## Screening crystals of two elements by transverse speed of sound

We search 14 crystals of two elements for a transverse speed of sound of 1.497 km/s, within 0.090 km/s, calculating one candidate at a time with SCAN in VASP. Earlier calculations already give the mean nearest-neighbour distance of each candidate, so we list them here.

| candidate | structure | mean nearest-neighbour distance (Å) |
|---|---|---|
| ZrRu | CsCl type | 2.82 |
| AlPd | CsCl type | 2.63 |
| AlAs | zinc blende | 2.46 |
| TiO2 | P4_2/mnm | 1.95 |
| TaC | rock salt | 2.22 |
| RbF | rock salt | 2.81 |
| SiSn | zinc blende | 2.61 |
| PbTe | rock salt | 3.25 |
| MgAg | CsCl type | 2.83 |
| NaI | rock salt | 3.21 |
| SnSe | rock salt | 3.00 |
| HfN | rock salt | 2.25 |
| AlAs | wurtzite | 2.45 |
| KI | rock salt | 3.53 |

For crystals of two elements, earlier results tell us something useful: when the mean nearest-neighbour distance is larger, the transverse speed of sound is mostly lower. So we let the mean nearest-neighbour distance steer the search.

Our first calculation, for RbF, gives a transverse speed of sound of 1.930 km/s. The result is above the target, so we go for a larger mean nearest-neighbour distance. With SnSe, at 3.00 Å, we get 2.300 km/s. Here SnSe pulls us away from the target, contrary to what mean nearest-neighbour distance suggests. So mean nearest-neighbour distance is not all that matters, and we continue. Since we're above the target, we try PbTe, with its larger mean nearest-neighbour distance of 3.25 Å. It gives 1.820 km/s. We take a linear estimate through the last two results: a mean nearest-neighbour distance of about 3.42 Å. The best match left is KI, at 3.53 Å, which gives 1.485 km/s. This crystal fits 1.497 km/s, and the search ends here after four runs.